### Searching crystals of space group P4/mmm that contain copper for a chosen elastic constant C44

The task is to find which of 14 crystals of space group P4/mmm that contain copper has an elastic constant C44 of 129.62 GPa, to within 4.00 GPa. Calculations with PBEsol in the unnamed code give the elastic constant C44 of one candidate at a time.

Previous calculations fix the volume per atom of every candidate. The table below gathers these results.

```json
[
  {"candidate": "Ti5Cu3", "volume per atom (Å³)": 14.597},
  {"candidate": "Al2CuRh3", "volume per atom (Å³)": 12.925},
  {"candidate": "La2CuAu", "volume per atom (Å³)": 24.327},
  {"candidate": "NbCo2Cu", "volume per atom (Å³)": 12.207},
  {"candidate": "Cu2PtW", "volume per atom (Å³)": 13.548},
  {"candidate": "TaAlCu2", "volume per atom (Å³)": 13.609},
  {"candidate": "Ti3Cu2W", "volume per atom (Å³)": 14.575},
  {"candidate": "La2CuAg", "volume per atom (Å³)": 24.532},
  {"candidate": "Al4Ni5Cu", "volume per atom (Å³)": 11.521},
  {"candidate": "Y3Zn2Cu", "volume per atom (Å³)": 21.204},
  {"candidate": "AlCu2W", "volume per atom (Å³)": 12.986},
  {"candidate": "Al3CuRu2", "volume per atom (Å³)": 13.119},
  {"candidate": "Ti5Al4Cu", "volume per atom (Å³)": 15.351},
  {"candidate": "InCuAu2", "volume per atom (Å³)": 16.586}
]
```

Earlier results indicate that, within crystals of space group P4/mmm that contain copper, the elastic constant C44 is mostly lower where the volume per atom is larger. This trend guides the selection.

1. A calculation for NbCo2Cu, the first candidate, yields 82.43 GPa.
2. Too low, so we pick a crystal with a smaller volume per atom. The choice is Al4Ni5Cu, at 11.521 Å³, which gives 127.58 GPa.

With this result, the search has found the crystal it looks for.